Which of these 10 crystals of three elements has a longitudinal speed of sound of 5.134 km/s, within 0.100 km/s? We calculate the longitudinal speed of sound one candidate at a time, using MACE-MPA-0 in MACE.

The table lists the mean nearest-neighbour distance for each candidate, from earlier calculations.

| candidate | structure | mean nearest-neighbour distance (Å) |
|---|---|---|
| GaRh5P | P4/mmm | 2.48 |
| NiCu3Ru | I4mm | 2.53 |
| MgZnO2 | P-4m2 | 1.99 |
| Al3InO6 | R32 | 1.91 |
| Mn6PdIr | P-6m2 | 2.55 |
| Cu4TeSe5 | I4/m | 2.58 |
| Rb2TeBr6 | Fm-3m | 3.00 |
| GdGa3O6 | C2/m | 1.92 |
| TiNbCo4 | F-43m | 2.51 |
| InCuPt | half-Heusler | 2.61 |

In earlier results for crystals of three elements, mean nearest-neighbour distance and longitudinal speed of sound mostly move in opposite directions. A larger mean nearest-neighbour distance points to a lower longitudinal speed of sound. The next candidate is picked on that basis. Cu4TeSe5 is calculated first and gives 4.059 km/s. Below target. Next candidate: GaRh5P, whose mean nearest-neighbour distance is smaller at 2.48 Å. Result: 5.658 km/s. The last two results, on a straight line, point to a mean nearest-neighbour distance of about 2.51 Å. TiNbCo4 (2.51 Å) is nearest and gives 5.960 km/s. For TiNbCo4 the result moved away from the target. The mean nearest-neighbour distance is a rough guide only. We continue. To bring the value down, I turned to a crystal with a larger mean nearest-neighbour distance. That was Mn6PdIr, at 2.55 Å, which gave 3.934 km/s. Too low. Next is a crystal with a smaller mean nearest-neighbour distance: NiCu3Ru, at 2.53 Å. It gives 5.078 km/s. This is the crystal that was looked for. The search ends after five runs.